Using PBE in VASP 6.6.1, we calculate the ionisation energy of 9 films that contain arsenic one at a time until one reaches 5.34 eV, within 0.03 eV. Previous calculations supply the band gap for all candidates, which the table shows.

```
candidate,crystal structure,film,band gap (eV)
Ga3SbAsP(11-20),P3m1,8.2 Å,0.96
Mg2AsI(11-20),R3m,8.9 Å,1.33
Na2LiGaAs2(110),Cmce,4.6 Å,0.80
AlGa2SbAs2(100),Imm2,4.2 Å,1.04
Al3Ga2Sb2As3(010),Cm,6.3 Å,0.23
AlGaBiAs(11-20),R3m,10.8 Å,0.25
Al2InAs2P(100),Imm2,8.2 Å,1.24
B2AsN(010),Cm,4.2 Å,0.46
AlAs(10-10),wurtzite,14.0 Å,1.48
```

For films that contain arsenic, earlier results link a larger band gap to a higher ionisation energy in most cases. We let this steer the search.

1. For Na2LiGaAs2(110), our first candidate, the ionisation energy is 3.83 eV.
2. Since the value lies below the target, we move to a larger band gap and take AlAs(10-10), at 1.48 eV. It yields 5.32 eV.

So this is the crystal we want. The search takes two runs in total.